**Finding a crystal with a given refractive index among crystals that contain potassium**

One candidate at a time, the refractive index is calculated with PBE in Quantum ESPRESSO until one of 12 crystals that contain potassium gives 1.438 within 0.030. Band gap of each candidate, from earlier calculations:

```
candidate         structure  band gap (eV)
K2Te           antifluorite           2.16
KSrCO3F               P-6m2           4.13
KTaO3      cubic perovskite           2.16
CsK3Cl4               Pm-3m           4.62
CsKGaAgF6             F-43m           2.47
KBr               rock salt           4.34
KNbO3                   R3m           2.46
K2LiAlF6              Fm-3m           7.44
KNbF6              P4_2/mcm           5.46
RbKH2                P4/mmm           2.86
Cs3KBr4               Im-3m           3.92
KNaH2S2                  Pm           2.88
```

For crystals that contain potassium, band gap and refractive index have mostly moved in opposite directions in earlier results: a larger band gap, a lower refractive index. Candidates are picked accordingly.

First run on CsK3Cl4: 1.520.

A larger band gap should lower the result. Candidate KNbF6 (5.46 eV) gives 1.431.

With 1.431, KNbF6 meets the target. Runs made: two runs.